# Adjusting the pressure to give MgTiO3 (I4/mcm) a chosen lattice parameter c

The question here is at which pressure the lattice parameter c of MgTiO3 (I4/mcm) reaches 7.495 Å, within 0.002 Å. Calculations with PBE in Quantum ESPRESSO answer it. Since the calculations can only be done at 0, 2, 4 and 6 GPa, the question really comes down to which of these settings gets closest.

Starting at 0 GPa, the value is 7.538 Å. The current result is too high, and pressure usually shortens the lattice parameters. Putting those two together, the next setting to try was 2 GPa. It gave 7.524 Å. Drawing a straight line through the last two results puts the target at roughly 6.1 GPa. The closest setting I could use is 6 GPa, and it gives 7.496 Å. This result is within the tolerance, which ends the search.